The aim here is to find the biaxial strain in the (0001) plane at which GeBi3SbTe7 (P3m1) has a band gap of 0.52 eV, within 0.02 eV, using r2SCAN+rVV10 calculations in VASP. Only the settings -1.2, 0, +1.2 and +2.4 % are available for runs in this workflow.

We start at -1.2 %, which gives 0.69 eV. The first run used a setting at the end of the available range, and its result was too high. Only settings on one side therefore remain, and the next to try is 0 %, which gives 0.65 eV.

The last step went the right way but not far enough, so the next run is at +1.2 %. It gives 0.58 eV. The last two runs, joined by a straight line, point to about +2.2 %. Running at the nearest available setting, +2.4 %, gives 0.49 eV. Neither +1.2 % nor +2.4 % gives a result within the tolerance, although the target of 0.52 eV lies between their values and no setting exists between them. The best available is +2.4 % with 0.49 eV. By straight-line interpolation, the target would be reached at about +2.0 %.

A complete list of the runs, in chronological order, is given below.

```
strain (%)  band gap (eV)
-1.2                 0.69
0                    0.65
1.2                  0.58
2.4                  0.49
```